# Determination of the share of In replaced by Al at which In2O3 (R-3c) attains a prescribed density

The following question is considered: at which share of In replaced by Al is a density of 6.3 g/cm³ obtained for In2O3 (R-3c), within 0.2 g/cm³? It is answered by calculations with PBEsol in VASP. The settings open to calculation are restricted to 0, 25, 50, 75 and 100 %.

The first run, at 0 %, gives 7.2 g/cm³. The first run was made at the outermost setting available, and the value it gave lies above the target. Only settings on one side therefore remain, and the next run is made at 50 %, which gives 6.2 g/cm³.

Since this falls within the tolerance, the search is complete, two runs having been made. If the runs are interpolated, exactly 6.3 g/cm³ corresponds to about 45.0 %.